## Biaxial strain in the (0001) plane as a route to a target mean nearest-neighbour distance in NbSi5Ge3C3 (P3m1)

For NbSi5Ge3C3 (P3m1), the aim is a mean nearest-neighbour distance of 2.088 Å, within 0.001 Å, and the biaxial strain in the (0001) plane needed for it is sought through calculations with PBE in GPAW. Runs could be performed at 0, +1.2, +2.4 and +3.6 % and at no other settings.

The first run, at 0 %, gives 2.073 Å. Here the value was too low, and stretching a crystal usually moves its atoms apart. The next setting chosen on that basis was +2.4 %, giving 2.082 Å. A straight line through the last two runs reaches the target at about +4.0 %. The nearest available setting is +3.6 %, which gives 2.088 Å. Since this is within the tolerance of the target value, the search was complete after three runs.